We have 12 crystals of four elements and want one whose bulk modulus is 56.3 GPa, plus or minus 3.0 GPa. One candidate at a time, we calculate it with PBEsol in VASP. We can start from what earlier calculations tell us, namely the volume per atom of each candidate:

<table>
<tr><th>candidate</th><th>volume per atom (Å³)</th></tr>
<tr><td>Be2InCuS4 (I-42m)</td><td>17.3</td></tr>
<tr><td>Zr3Al3Cu2Rh (P-62m)</td><td>16.5</td></tr>
<tr><td>Sr2CaMoO6 (Fm-3m)</td><td>13.9</td></tr>
<tr><td>MgSc4ZnSe8 (F-43m)</td><td>23.8</td></tr>
<tr><td>NiPdSiGe (Pmm2)</td><td>13.4</td></tr>
<tr><td>Cd6TeSeS4 (P3m1)</td><td>26.8</td></tr>
<tr><td>NaSn2BiO6 (R3)</td><td>13.0</td></tr>
<tr><td>MgV2ZnO6 (Amm2)</td><td>13.9</td></tr>
<tr><td>BeAg2SnS4 (I-42m)</td><td>20.5</td></tr>
<tr><td>Cd3HgTeSe3 (P3m1)</td><td>29.8</td></tr>
<tr><td>SrAlSiH (P3m1)</td><td>18.4</td></tr>
<tr><td>Ca2TiSnO6 (R3)</td><td>12.7</td></tr>
</table>

Earlier results for crystals of four elements show that those with a larger volume per atom mostly have a lower bulk modulus. That gives us a way to choose the next candidate.

First we calculate NiPdSiGe. The result is 162.5 GPa. The value is above the target, so we move to Cd3HgTeSe3, with its larger volume per atom of 29.8 Å³. It gives 48.7 GPa. The linear estimate says a volume per atom of about 28.7 Å³. The best match left is Cd6TeSeS4, with 26.8 Å³, and it comes out at 55.2 GPa. That meets the target of 56.3 GPa within the tolerance, so this crystal is the answer. The search took three runs.